The task is to find, among 13 crystals of space group Cm, a crystal with a minimum direct gap of 0.44 eV, within 0.10 eV. The minimum direct gap is computed for one candidate after another, using PBEsol in the unnamed code.

Before starting, we collect the mean nearest-neighbour distance of each candidate. These results come from earlier calculations and appear in the table below.

| candidate | mean nearest-neighbour distance (Å) |
|---|---|
| Mg2ZnHgS4 | 2.3902 |
| AlGaInN3 | 1.9420 |
| Al2Cd3SnO8 | 1.9801 |
| ScAlO3 | 1.8906 |
| Mg2Zn4Te3S3 | 2.4337 |
| ScGaO3 | 1.9204 |
| ScInO3 | 2.0574 |
| Zn3SnO4 | 1.9870 |
| AlGa3In2As6 | 2.4754 |
| Al3Ga2InN6 | 1.9229 |
| Si3Sn2 | 2.4636 |
| ScIn2BN4 | 1.8363 |
| AlIn3O6 | 1.9925 |

Earlier results give us a guide for crystals of space group Cm. In them, the mean nearest-neighbour distance and the minimum direct gap mostly move in opposite directions. So a larger mean nearest-neighbour distance points to a smaller minimum direct gap.

1. First we take Mg2ZnHgS4. Its minimum direct gap is 1.30 eV.
2. This is too high. So we choose a crystal with a larger mean nearest-neighbour distance: AlGa3In2As6, with 2.4754 Å. It gives 0.15 eV.
3. A linear estimate from the last two results suggests a mean nearest-neighbour distance of about 2.4539 Å. Among those left, Si3Sn2 is nearest, at 2.4636 Å. Its result is 0.26 eV.
4. The last result lies below the target. We pick Mg2Zn4Te3S3, since its mean nearest-neighbour distance of 2.4337 Å is smaller. Its result is 0.68 eV.

Step one is to fix the range. By the search rule and the results so far, the mean nearest-neighbour distance of the wanted crystal lies between 2.4337 Å and 2.4636 Å. Step two is to compare the untried candidates with this range. No candidate falls within it. The closest result stays with Si3Sn2, at 0.26 eV.